Strain along [0001] under uniaxial stress as a control of the transverse strain in FeRuBi2O6 (R3)

We determine the strain along [0001] under uniaxial stress at which the transverse strain of FeRuBi2O6 (R3) reaches 0.7 %, within 0.1 %, using PBE calculations in Quantum ESPRESSO 7.5. Calculations are available only at -3, -1.5, +1.5 and +3 %.

The first run, at -1.5 %, gives 0.3 %. The value so far is too low. Since a crystal that is stretched in one direction usually shrinks across it, the next run used -3 %, which gave 0.7 %. This value falls within the tolerance, and no further runs are needed.